## Tuning the electron affinity of C (diamond) by thickness of a hydrogen-capped film with (111) faces

It is to be determined at which thickness of a hydrogen-capped film with (111) faces the electron affinity of C (diamond) reaches 1.29 eV, within 0.01 eV. This is answered by calculations with LDA in ABINIT. These calculations were performed on structures that had already been relaxed at the PBEsol level. Runs are possible at the following settings only: 4.1, 6.2, 8.2 and 10.3 Å.

The search is started at 6.2 Å, where 1.14 eV is found. The value obtained so far lies below the target. To determine the direction in which to proceed, a run at 8.2 Å is added, and 1.06 eV is obtained. To reverse the last change, which led away from the target, the next run is placed at 4.1 Å. The result is 1.29 eV. The target is thereby met within the tolerance, so no further runs are made.